Tuning the product of resistivity and mean free path of ScS (rock salt) by biaxial strain in the (111) plane

At which biaxial strain in the (111) plane does the product of resistivity and mean free path of ScS (rock salt) come to 9.17 ×10⁻¹⁶ Ω m², within 0.03 ×10⁻¹⁶ Ω m²? I settle this with r2SCAN calculations in the unnamed plane-wave code. The set of settings I can compute is fixed to 0, +1, +2 and +3 %, and no other setting can be checked.

My first calculation is at +2 %, with a result of 9.03 ×10⁻¹⁶ Ω m². The result falls short of the target. To see which way to move, I make a second run at 0 %, which gives 8.66 ×10⁻¹⁶ Ω m².

A straight line through the last two runs reaches the target at about +2.8 %. The nearest available setting is +3 %, which gives 9.16 ×10⁻¹⁶ Ω m². That meets the target of 9.17 ×10⁻¹⁶ Ω m² within the tolerance, and the search ends after three runs.